Identifying a crystal with a specified effective electron mass among crystals that contain indium

Among 13 crystals that contain indium, we searched for one with an effective electron mass of 0.112 mₑ to within 0.010 mₑ. Each candidate was calculated in turn with r2SCAN+D3(BJ) as implemented in GPAW 26.7.0. The minimum direct gap of each candidate is known from earlier calculations and is listed below.

| candidate | minimum direct gap (eV) |
|---|---|
| AlIn7S8 (Cm) | 1.466 |
| In2TeSe (Pmn2_1) | 0.726 |
| In4TeSe2S (Cm) | 0.835 |
| Al3InAs2P2 (P3m1) | 1.494 |
| ScInTe3 (P3m1) | 0.817 |
| Ga3InSe4 (Cm) | 1.175 |
| In3Se2S (Cm) | 0.961 |
| Ga4In2Se3S3 (Cm) | 1.413 |
| GaInS2 (R3m) | 1.478 |
| Ga3InS4 (P3m1) | 1.831 |
| GaIn3Se3S (Cm) | 0.942 |
| In3AsP2 (Imm2) | 0.754 |
| In4Te2SeS (Cm) | 0.561 |

For crystals that contain indium, earlier results indicate that the effective electron mass is mostly larger where the minimum direct gap is larger. The choice of candidates follows this trend.

1. GaIn3Se3S was calculated first and gave an effective electron mass of 0.154 mₑ.
2. With the result above the target, we turned to In4TeSe2S, whose minimum direct gap of 0.835 eV is smaller. It yielded 0.137 mₑ.
3. A linear estimate based on the last two results points to a minimum direct gap of about 0.678 eV. The next candidate was therefore In2TeSe, at 0.726 eV, which gave 0.112 mₑ.

It is therefore the crystal that was looked for. The search required three runs.